Mg3P2 (Pn-3m): matching a target maximum zone-centre phonon frequency without LO shift by adjusting the biaxial strain in the (111) plane

For Mg3P2 (Pn-3m), we look for the biaxial strain in the (111) plane at which the maximum zone-centre phonon frequency without LO shift comes to 328.7 cm⁻¹ within 0.6 cm⁻¹. All runs use SevenNet-0 and are done in SevenNet. Runs can be done at -1.5, -0.75, 0, +0.75 and +1.5 %, but not at any setting in between or beyond.

A first calculation at 0 % yields 323.5 cm⁻¹. We are below the target, and with only one run we cannot say which way to go. Trying -1.5 % gives 328.9 cm⁻¹. That meets the target of 328.7 cm⁻¹. The search is complete after two runs.